We searched 8 crystals that contain aluminium for one with an effective electron mass of 0.67 mₑ (within 0.02 mₑ). Candidates were calculated one after another with vdW-DF in SIESTA. Earlier calculations had given the band gap for every candidate, as shown in the following table.

```
candidate                  band gap (eV)
ScAl3O6 (R3)                       5.032
YSc3AlN5 (Cm)                      0.456
ScAlO3 (cubic perovskite)          1.437
AlB3N4 (P-43m)                     3.997
Sc3AlGaN5 (Cm)                     1.007
Sc3AlInN5 (Cm)                     1.286
Al3InO6 (R3)                       3.295
LaAlO3 (cubic perovskite)          3.617
```

The choice followed earlier results for crystals that contain aluminium, in which a larger band gap was mostly accompanied by a larger effective electron mass.

The search began with YSc3AlN5. Its effective electron mass was 0.30 mₑ.

Since the result was too low, we chose Sc3AlInN5, with a larger band gap (1.286 eV). Its result was 0.53 mₑ.

A straight line through the last two results put the target at a band gap of about 1.791 eV. The nearest remaining candidate was ScAlO3 (1.437 eV), which gave 0.67 mₑ.

The result was within the tolerance, and the search ended with this crystal.